For TiSnPb2O6 (P4/mmm), which pressure gives a mean nearest-neighbour distance of 2.093 Å? A result within 0.002 Å counts. We find out with PBEsol in VASP. Keep the available settings in mind. They are 0, 3, 6 and 12 GPa, and nothing in between.

First run: at 0 GPa, we get 2.131 Å. The last value was too high. Since pressure usually brings the atoms closer together, the right move is toward 6 GPa. The result there is 2.110 Å. The linear estimate from the last two runs is about 10.9 GPa. The nearest setting is 12 GPa. There we get 2.092 Å. The search ends here, after three runs, since this result meets the target within the tolerance.